**Selection of sheets that contain tantalum by work function**

The aim was to find which of 14 sheets that contain tantalum had a work function of 5.67 eV, within 0.06 eV. The work function was calculated for one candidate at a time with r2SCAN+D3(BJ) in VASP. For each candidate, the mean nearest-neighbour distance from earlier calculations is given here.

| candidate | form | mean nearest-neighbour distance (Å) |
|---|---|---|
| TaPtTe5 | 2 layers | 2.722 |
| TaSe2 | single layer | 2.594 |
| TaIrTe4 | 2 layers | 2.694 |
| TaWS4 | 2 layers | 2.421 |
| Ta2PdSe6 | 2 layers | 2.527 |
| TaMoSe4 | single layer | 2.553 |
| TaS2 | 5 layers | 2.465 |
| HfTaTe2S2 | single layer | 2.596 |
| HfTaTe4 | 2 layers | 2.819 |
| TaMoSe2S2 | 2 layers | 2.465 |
| TaSnS4 | 2 layers | 2.482 |
| TaWMo2S8 | single layer | 2.408 |
| TaNbPdS6 | 2 layers | 2.399 |
| TaMoS4 | single layer | 2.425 |

Among sheets that contain tantalum, a larger mean nearest-neighbour distance mostly went with a smaller work function in earlier results, and the search made use of this. The first calculation, for TaSnS4, gave a work function of 5.54 eV. Since the value was too low, TaS2 was calculated next, as its mean nearest-neighbour distance of 2.465 Å was smaller. The result was 5.11 eV. For TaS2, the value moved the wrong way despite the rule of thumb, which showed that the mean nearest-neighbour distance was not the only factor. The search was continued. To raise the value, a smaller mean nearest-neighbour distance was needed. TaNbPdS6, with a mean nearest-neighbour distance of 2.399 Å, came next and gave 5.68 eV. The search ended here, since this crystal was the one being looked for.